The goal is a volume per atom of 17.88 Å³ for ReWSe2S2 (P-6m2), within 0.02 Å³, by adjusting the strain along [1-100] under uniaxial stress. The runs below were done with PBE+D3(BJ) in GPAW 26.7.0. Runs can be set up at -2, -1, 0, +1 and +2 %, but not at any setting other than these.

The first calculation is at -1 % and yields 18.00 Å³. So far the result is too high, and because stretching a crystal usually gives it more volume, the search moves to -2 %. That run gives 17.89 Å³. That is within tolerance of the target, so the search stops here.